Finding a target minimum optical phonon frequency among crystals of the WC type

The question here is which of 11 crystals of the WC type reaches a minimum optical phonon frequency of 152 cm⁻¹, within 3 cm⁻¹. Candidates are calculated one after the other with PBE, using GPAW 26.7.0. Earlier calculations give the mean nearest-neighbour distance for every candidate, as shown in the following table.

| candidate | mean nearest-neighbour distance (Å) |
|---|---|
| TiAl | 2.8568 |
| AlNi | 2.4900 |
| ZrAl | 3.0291 |
| LiPt | 2.6617 |
| TaAl | 2.8696 |
| LiMg | 3.1050 |
| LiPd | 2.6431 |
| AlW | 2.7686 |
| MoC | 2.1957 |
| ZrTe | 2.9223 |
| MgZr | 3.0498 |

Among crystals of the WC type, earlier results suggest that the minimum optical phonon frequency mostly falls as the mean nearest-neighbour distance rises. The search uses this to choose the next candidate.

First, LiPt is calculated. Its minimum optical phonon frequency is 198 cm⁻¹.

To bring the result down, the search picks a crystal with a larger mean nearest-neighbour distance: AlW (2.7686 Å). It gives 179 cm⁻¹.

By a linear estimate from the last two results, the target corresponds to a mean nearest-neighbour distance near 2.9205 Å. The closest remaining candidate is ZrTe (2.9223 Å), which yields 199 cm⁻¹.

Against the rule of thumb, the result moved away from the target with ZrTe. The mean nearest-neighbour distance does not account for everything, so the search goes on. To bring the result down, the search picks a crystal with a larger mean nearest-neighbour distance: ZrAl (3.0291 Å). It gives 151 cm⁻¹.

With 151 cm⁻¹, ZrAl reaches the target of 152 cm⁻¹ after four runs.